Matching a wanted minimum direct gap within crystals of space group P3m1 that contain sulfur

Which of 12 crystals of space group P3m1 that contain sulfur has a minimum direct gap of 0.312 eV, within 0.060 eV? Candidates are calculated one at a time, using LDA in GPAW. The geometries are PBE-relaxed.

Below, each candidate appears with its known mean atomic mass.

| candidate | mean atomic mass (u) |
|---|---|
| ScCuS2 | 43 |
| Zn3CdSe2S2 | 66 |
| ZnPb2Te2S | 128 |
| Cd2SeS | 84 |
| Zn5Hg3S8 | 74 |
| Mg3HgS4 | 50 |
| Mg3TeSeS | 52 |
| Mg2SeS | 40 |
| MgCd5Se3S3 | 77 |
| Zn3Sn5SeS7 | 68 |
| Cd6Se5S | 92 |
| Mg5Zn3SeS7 | 39 |

For crystals of space group P3m1 that contain sulfur, mean atomic mass and minimum direct gap tend to move in opposite directions. Earlier results show a higher mean atomic mass mostly paired with a smaller minimum direct gap. This steers the choice.

1. Mg3TeSeS is calculated first. It gives 1.220 eV.
2. That is too high. The next candidate has a higher mean atomic mass: Cd6Se5S, at 92 u. It gives 0.282 eV.

Cd6Se5S gives 0.282 eV. This meets the target, after two runs.